# Ge (diamond): search over biaxial strain in the (001) plane for a target in-plane stress

I am searching for the biaxial strain in the (001) plane that brings the in-plane stress of Ge (diamond) to 1.671 GPa, within 0.200 GPa. Each run is a PBEsol calculation in VASP 6.6.1. Runs are possible at -1.5, -0.75, +0.75 and +1.5 % and at no other setting.

At +0.75 % the result is 0.902 GPa. So far the result is too low. I know that more stretching needs more tensile stress, so the next setting to try was +1.5 %. It gave 1.752 GPa. This is within tolerance, so the search ends after two runs.